Using LDA in VASP, we search for the strain along [001] under uniaxial stress at which the volume per atom of Si3Ge3N8 (C2) equals 10.180 Å³, give or take 0.007 Å³. Since calculations could be done at -2.4, -1.2, 0, +1.2 and +2.4 % only, the question must be answered among these values.

A first calculation at 0 % yields 10.254 Å³. With the value too high, the relevant fact is that stretching a crystal usually gives it more volume. Accordingly the next run uses −2.4 %, giving 10.181 Å³. The result is therefore acceptable and no further runs are needed.